To find the pressure at which Ni2SbAs (P-6m2) has a volume per atom of 14.665 Å³ (within 0.040 Å³), I ran a series of PBEsol calculations in VASP. Please keep in mind that only 0, 2, 4, 6 and 8 GPa can be computed. Intermediate settings are not accessible.

At 0 GPa, the calculation gives 15.396 Å³. At this point the result is too high. It is known that pressure lowers the volume per atom, so the search moves to 2 GPa. This gives 15.189 Å³. A straight line through the last two runs reaches the target at about 7.1 GPa. The nearest available setting is 8 GPa, which gave 14.641 Å³. This lies within the tolerance, so the search ends here.